# Screening crystals of four elements by maximum zone-centre phonon frequency without LO shift

This search covers 12 crystals of four elements. The goal is a maximum zone-centre phonon frequency without LO shift of 841.95 cm⁻¹, within 20.00 cm⁻¹. Each candidate is calculated in turn with MACE-MPA-0 in MACE. Each candidate has a known mean nearest-neighbour distance from previous calculations. The table shows these values.

```
candidate     structure  mean nearest-neighbour distance (Å)
Al3NiRhIr          P3m1                               2.5516
Zr4W3MoSi8           Pm                               2.4931
Ca2ZrPbO6         Fm-3m                               2.2606
Al2In4Sb3As3         C2                               2.6068
Ca2GaOsO6         Fm-3m                               2.1131
Ta2VCN2              Pm                               2.0584
ScFeAu2O4         P-3m1                               2.0804
ScAlGa2N4           R3m                               2.1221
YbLaAl2O6         P-3m1                               1.9593
KScTi2O6           Pmm2                               1.9659
Ba2Au3Bi3O8         R32                               2.3654
YSc3B2N6             Cm                               1.6863
```

For crystals of four elements, earlier data link mean nearest-neighbour distance and maximum zone-centre phonon frequency without LO shift in opposite directions. A larger mean nearest-neighbour distance mostly comes with a lower maximum zone-centre phonon frequency without LO shift. The search follows this link.

1. The first crystal tried is Ca2ZrPbO6, with a maximum zone-centre phonon frequency without LO shift of 795.02 cm⁻¹.
2. The value is too low. The next crystal, Ca2GaOsO6, has a smaller mean nearest-neighbour distance of 2.1131 Å. The result is 836.94 cm⁻¹.

This crystal reaches 841.95 cm⁻¹ within the tolerance. The search stops here.